TaNbVN3 (P3m1): the pressure that gives a chosen lattice parameter a

This section asks which pressure gives TaNbVN3 (P3m1) a lattice parameter a of 2.890 Å, within 0.001 Å, and answers it with PBEsol calculations in VASP. Calculations can be done at 0, 2, 4, 6 and 8 GPa and at no other setting.

The search begins at 8 GPa, with a result of 2.879 Å. It is known that pressure usually shortens the lattice parameters. With the current value too low, the search continues at 6 GPa, which yields 2.885 Å. The last two runs, joined by a straight line, point to about 4.3 GPa. At 4 GPa, the nearest setting available, the result is 2.890 Å. This is within the tolerance, and the search ends.

Every run described above is included in the table below, which keeps the order in which the runs were made.

| pressure (GPa) | a (Å) |
|---|---|
| 8 | 2.879 |
| 6 | 2.885 |
| 4 | 2.890 |